### Tuning the density of TiW (Cmmm) by changing the biaxial strain in the (010) plane

In this example we wanted to know at which biaxial strain in the (010) plane the density of TiW (Cmmm) reached 11.66 g/cm³, within 0.02 g/cm³. We answered this with PBE calculations in VASP. We restricted ourselves to 0, +1, +2 and +3 %, because no calculations could be carried out at any other setting.

Our first run was at 0 %. It gave 11.89 g/cm³. At this point the value was too high. We knew that stretching a crystal usually lowers its density, so we chose +2 % as the next setting, on the side that this pointed to. It gave 11.66 g/cm³. Since this was close enough to the target of 11.66 g/cm³, no further runs were needed.